Aim: among 12 gallium-doped crystals that contain carbon, find one with a maximum gap near the Fermi level of 2.17 eV (tolerance 0.09 eV). Each candidate is calculated in turn with PBEsol, using VASP 6.6.1.

Earlier calculations already give the change in volume per atom of every candidate. Listed below.

| candidate | crystal structure | defect | change in volume (%) |
|---|---|---|---|
| HfSiC2 | P3m1 | Ga-doped, cell of 36 atoms | 1.009 |
| SnC3O8 | C2 | Ga-doped, cell of 24 atoms | 7.507 |
| C | I4_1/amd | Ga-doped, −1% biaxial strain in the (001) plane, cell of 32 atoms | 2.875 |
| CsCSN | Pnma | Ga-doped, cell of 32 atoms | 2.219 |
| Al2CS | P3m1 | Ga-doped, cell of 36 atoms | 0.090 |
| Si5SnC6 | R3 | Ga-doped, cell of 48 atoms | −1.100 |
| GeC3O8 | C2 | Ga-doped, cell of 24 atoms | 15.613 |
| SiPbC2 | P3m1 | Ga-doped, cell of 36 atoms | 0.740 |
| SiC | P6_3mc | Ga-doped, cell of 32 atoms | 1.149 |
| Si5PbC6 | Cm | Ga-doped, cell of 24 atoms | 1.252 |
| SnC | P3m1 | Ga-doped, cell of 30 atoms | −1.505 |
| ZnCO3 | R-3c | Ga-doped, cell of 40 atoms | 1.225 |

Guide for the search: among gallium-doped crystals that contain carbon, the change in volume per atom and the maximum gap near the Fermi level have mostly risen together in earlier results, a larger change in volume per atom going with a larger maximum gap near the Fermi level.

Run 1: Ga-doped SiC, with a maximum gap near the Fermi level of 1.83 eV. That is below the target. Moved to a larger change in volume per atom with Ga-doped C, at 2.875 %. Result: 2.80 eV. From a linear estimate the target should lie at a change in volume per atom of about 1.754 %. The nearest candidate still untried is Ga-doped CsCSN, at 2.219 %, which gives 2.25 eV. This is the crystal sought (target 2.17 eV). Search stopped after three runs.